## The strain along [1-100] under uniaxial stress at which HfMoN2 (P-6m2) reaches a target mean nearest-neighbour distance

We determine the strain along [1-100] under uniaxial stress for which the mean nearest-neighbour distance of HfMoN2 (P-6m2) equals 2.2115 Å within 0.0010 Å, and we do so by running MACE-MPA-0 calculations in MACE. The calculations are possible at -3, -2, -1 and 0 % and at no other setting.

At 0 %, our first run yields 2.2241 Å. So far the result is too high. We know that stretching a crystal usually moves its atoms apart. This points to -1 %, which yields 2.2176 Å. The last two runs suggest, by a straight line, that the target lies at about -1.9 %. We therefore run at -2 %, the closest available choice, and get 2.2109 Å. This meets the target of 2.2115 Å within the tolerance, and the search finishes after three runs.